# The volume per atom across crystals of space group P4_2/mmc and the search for a desired value

To identify, among 10 crystals of space group P4_2/mmc, a crystal with a volume per atom of 7.253 Å³ to within 0.800 Å³, PBE calculations in the unnamed code are carried out for one candidate after another.

The candidates, together with their mean atomic mass, already known, are set out below.

```
candidate  mean atomic mass (u)
WGe                      128.24
As2Te                     92.48
Si                        28.09
AlGaN                     36.90
P                         30.97
HfBr3F                    87.44
BC2                       11.61
MgBeI4                    90.15
KCl                       37.27
Se                        78.97
```

Which candidate to try is decided with reference to crystals of space group P4_2/mmc, for which earlier work shows that a higher mean atomic mass is mostly accompanied by a larger volume per atom.

1. The calculation for WGe, the first candidate, yields 26.792 Å³.
2. The next candidate, KCl, has a lower mean atomic mass, namely 37.27 u, since the last result was too high. Its value is 42.681 Å³.
3. With KCl, the value has moved in the wrong direction, so factors other than the mean atomic mass must play a part. The search goes on. To lower the result, a candidate with a lower mean atomic mass is needed, and BC2 (11.61 u) is calculated next, giving 7.761 Å³.

This is the crystal that was looked for, and no further candidates need be examined.